Screening crystals of four elements for a target effective electron mass

A search was undertaken among 16 crystals of four elements for an effective electron mass of 0.414 mₑ, within 0.040 mₑ. Candidates are treated individually, with PBEsol in GPAW 26.7.0. The table below records the band gap of the candidates, taken from earlier calculations.

```
candidate,structure,band gap (eV)
Na2SrSiS4,P-42_1m,2.80
MgZnSnO4,Imma,0.93
MgZn5Se3S3,Pm,1.52
LiCuBrCl,P3m1,1.27
SrPbSb4O12,P-31m,2.40
Mg4Te2SeS,Pmm2,1.73
KAl2TlCl8,Cmmm,3.71
LuYCl5F,I4mm,3.84
InAsOF5,C2/m,1.31
ScInCu2O4,C2/m,1.16
NbInGe2O8,I-4m2,3.13
Sr2H2BrCl,P4mm,3.68
LiGaSeS,Pmn2_1,0.70
K2AgSbBr6,Fm-3m,0.58
KNaSeO4,P-3m1,3.67
ZrTiSn2O6,R3m,2.01
```

For crystals of four elements, a larger band gap has mostly been accompanied by a larger effective electron mass in earlier results. This relation is used to direct the search.

The first candidate is NbInGe2O8, whose effective electron mass comes out as 1.235 mₑ. Since the value exceeds the target, the next candidate was chosen with a smaller band gap. This is K2AgSbBr6, at 0.58 eV, and the result was 0.263 mₑ. A straight line through the last two results places the target at a band gap of about 0.98 eV. Of the remaining candidates, MgZnSnO4 comes nearest, at 0.93 eV, and it gave 0.220 mₑ. The outcome for MgZnSnO4 departs from the rule of thumb, as it moved away from the target. This shows that band gap alone does not decide the matter. The search goes on. Since the value falls short of the target, the next candidate was chosen with a larger band gap. This is MgZn5Se3S3, at 1.52 eV, and the result was 0.143 mₑ. Against expectation, the value for MgZn5Se3S3 lies further from the target, so the band gap cannot account for everything. The search is continued nonetheless. As the value is too low, the search moved to a larger band gap, taking SrPbSb4O12 (2.40 eV). The outcome was 0.394 mₑ. This crystal meets the requirement, and the search is accordingly closed.